**Tuning SeBr (Aea2) to a chosen volume per atom by varying the pressure**

The question here is at which pressure the volume per atom of SeBr (Aea2) reaches 23.20 Å³, within 0.20 Å³. We answer it with rev-vdW-DF2 calculations in VASP. Runs can be done at 2, 4, 6 and 8 GPa, but not at any setting in between or beyond.

The first run, at 8 GPa, gives 22.39 Å³. The current result is too low. Given that pressure lowers the volume per atom, the setting 4 GPa is the sensible next step, and it yields 24.20 Å³.

A linear estimate from the last two runs points to about 6.2 GPa. We use 6 GPa, the nearest setting we can run, and obtain 23.27 Å³. This lies within the tolerance, and we stop here after three runs.